Finding the strain along [0001] under uniaxial stress at which WSe2 (P6_3/mmc) reaches a target minimum direct gap

The goal is a minimum direct gap of 1.63 eV for WSe2 (P6_3/mmc), within 0.01 eV, by adjusting the strain along [0001] under uniaxial stress. The runs below were done with r2SCAN in GPAW. Before these calculations, the structures had been relaxed with a different method, PBE+D3(BJ). The set of settings is fixed at -3.6, -2.4, -1.2 and 0 %, and runs outside that set are not possible.

The first calculation is at -3.6 % and yields 1.59 eV. At an end of the range, the first value was too low. There is nothing further out to try, so the search steps inward to -2.4 %, where the value is 1.63 eV. This result is close enough to 1.63 eV, and the search ends after two runs.